The question here is at which biaxial strain in the (0001) plane the strain normal to the plane of WMoSe2S2 (P3m1) reaches -0.20 %, within 0.04 %. We'll answer it with PBE+D3(BJ) calculations in VASP. We can only run it at -1, -0.5, +0.5 and +1 %, so those are the settings to pick from.

Our first run is at -1 %, and it comes out at 0.36 %. The value so far is too high, and we know that a crystal that is stretched in a plane usually gets thinner across it. That points us to -0.5 %, which gives 0.18 %. A linear estimate based on the last two runs says about +0.56 %. The nearest setting we have is +0.5 %, giving -0.18 %. This is close enough to -0.20 %, within the tolerance, so the search is done after three runs.